# Finding a crystal with the right effective electron mass among crystals of four elements

Which of these 9 crystals of four elements has an effective electron mass of 0.43 mₑ? We accept anything within 0.02 mₑ and check candidates one by one with LDA calculations in SIESTA.

From earlier calculations, we already know the band gap of each candidate:

| candidate | structure | band gap (eV) |
|---|---|---|
| Ba2ZrTiO6 | Amm2 | 2.631 |
| Mg2SiGeN4 | P2_1 | 3.615 |
| Sc2TaNbO8 | Cm | 3.229 |
| KMgHBr2 | Pmmm | 3.924 |
| Rb2TeBrCl5 | I4mm | 1.838 |
| Al5Ga2Sb2As5 | R3m | 0.327 |
| Ga2CuAgO4 | P-6m2 | 0.631 |
| AlGa2In2As5 | P1 | 0.421 |
| Ga2B2PN3 | Pmm2 | 1.037 |

Earlier results for crystals of four elements show that those with a larger band gap mostly have a larger effective electron mass, and we use this to guide the choice.

First up is Ga2B2PN3, with an effective electron mass of 0.50 mₑ.

The result exceeds the target, so a smaller band gap is needed. Ga2CuAgO4 has 0.631 eV and gives 0.42 mₑ.

That matches the target of 0.43 mₑ, and we can stop after two runs.